# Searching crystals that contain rhenium for a given density of states near the Fermi level

Which of 12 crystals that contain rhenium has a density of states near the Fermi level of 0.868 states/eV per atom, within 0.020 states/eV per atom? Candidates are calculated one at a time, using PBE in SIESTA 5.4.2. Earlier calculations give the mean nearest-neighbour distance of each candidate:

| candidate | structure | mean nearest-neighbour distance (Å) |
|---|---|---|
| Ca2TiReO6 | Fm-3m | 2.12 |
| MgReAs2 | R3m | 2.45 |
| ReW | CsCl type | 2.73 |
| CrReS4 | P2/m | 2.30 |
| Re3Mo | P-6m2 | 2.75 |
| Mg4GaRe | F-43m | 2.85 |
| ZnReS4 | P2/m | 2.35 |
| Be4GaRe | F-43m | 2.29 |
| Sr2MgReS6 | Fm-3m | 2.57 |
| SrCaRe2Bi4 | P4mm | 3.04 |
| Sr2MgReSe6 | Fm-3m | 2.72 |
| Re3Mo | Pmm2 | 2.77 |

Among crystals that contain rhenium, a larger mean nearest-neighbour distance mostly goes with a higher density of states near the Fermi level. Earlier results show this. The choice of candidate follows it.

1. The first candidate is Ca2TiReO6. Its density of states near the Fermi level comes out at 0.418 states/eV per atom.
2. The result is too low. Next is Sr2MgReS6, with a larger mean nearest-neighbour distance (2.57 Å). It gives 0.677 states/eV per atom.
3. Fitting a straight line to the last two points gives a mean nearest-neighbour distance of about 2.90 Å. Mg4GaRe, at 2.85 Å, is the nearest match left. It yields 1.001 states/eV per atom.
4. The linear estimate calls for a mean nearest-neighbour distance near 2.74 Å. The closest remaining candidate is Re3Mo (P-6m2), with 2.75 Å. The result is 1.039 states/eV per atom.
5. Re3Mo (P-6m2) breaks the rule of thumb. Its result lies further from the target. So the mean nearest-neighbour distance is not all that counts. With the value too high, Sr2MgReSe6 is tried next for its smaller mean nearest-neighbour distance of 2.72 Å. Result: 0.798 states/eV per atom.
6. Too low. ReW, with a larger mean nearest-neighbour distance of 2.73 Å, comes next. It yields 0.875 states/eV per atom.

The result matches 0.868 states/eV per atom. This crystal is the answer.